This search addresses the biaxial strain in the (010) plane at which V2CdO6 (C2/m) attains an effective hole mass of 1.196 mₑ (tolerance 0.007 mₑ), using SIESTA at the AM05 level. The search was confined to the discrete settings 0, +1, +2 and +3 %.

At 0 %, a value of 1.127 mₑ is obtained. The value from the first run at an extreme setting was found to be too low, which left settings on one side only. +1 % was taken next and gave 1.150 mₑ. Linear estimation based on the last two runs gives a setting of about +3.0 %. The run at +3 %, the closest available, results in 1.275 mₑ. From a straight line through the two most recent results, the target is expected at about +1.7 %. At +2 %, the nearest available setting, 1.194 mₑ is obtained. With this value, the target of 1.196 mₑ is reached within the tolerance after four runs, and the search was stopped.